We search 11 crystals of two elements for one with a band gap of 7.14 eV, give or take 0.30 eV, running QSGW in VASP for one candidate at a time. The structures come from an earlier relaxation with r2SCAN, a different method from the one used here.

Known beforehand for all candidates, the mean atomic mass is:

```json
[
  {"candidate": "CaO", "structure": "rock salt", "mean atomic mass (u)": 28},
  {"candidate": "AlN", "structure": "rock salt", "mean atomic mass (u)": 20},
  {"candidate": "SrO", "structure": "P6_3/mmc", "mean atomic mass (u)": 52},
  {"candidate": "InP", "structure": "P4_2/mnm", "mean atomic mass (u)": 73},
  {"candidate": "MgF2", "structure": "rutile", "mean atomic mass (u)": 21},
  {"candidate": "MgO", "structure": "rock salt", "mean atomic mass (u)": 20},
  {"candidate": "BP", "structure": "R-3m", "mean atomic mass (u)": 21},
  {"candidate": "SiGe", "structure": "P6_3mc", "mean atomic mass (u)": 50},
  {"candidate": "ZnTe", "structure": "zinc blende", "mean atomic mass (u)": 96},
  {"candidate": "SrO", "structure": "rock salt", "mean atomic mass (u)": 52},
  {"candidate": "MgTe", "structure": "NiAs type", "mean atomic mass (u)": 76}
]
```

The choice follows a trend from earlier results: in crystals of two elements, the mean atomic mass and band gap mostly move in opposite directions, so a higher mean atomic mass points to a smaller band gap.

First candidate: MgTe. Its band gap comes out at 1.95 eV. Below target, so a lower mean atomic mass is next: SiGe (50 u) gives 1.26 eV. SiGe breaks the expected trend and moves the value away from the target. We note that the mean atomic mass is not everything and continue. Since the value is too low, we try AlN, which has a lower mean atomic mass (20 u). Result: 7.27 eV. That settles it. This crystal is the one sought, found after three runs.